For Ba3Al2Si2 (Immm), the aim is a work function of 2.58 eV, within 0.03 eV. The thickness of a film with (100) faces is varied, and each setting is calculated with PBE in CP2K. The geometries used here come from an earlier relaxation with PBEsol. No settings other than 4.3, 6.4, 8.5 and 10.6 Å can be run.

At 4.3 Å, the first calculation gives 2.40 eV. The first run used an extreme setting, and its value was too low. Only settings on one side therefore remain. The next run uses 8.5 Å. It gives 2.70 eV.

The target lies between the results at 4.3 Å and 8.5 Å. The next run is therefore at 6.4 Å, between the two. It gives 2.60 eV. This result is within the tolerance. No further run is needed.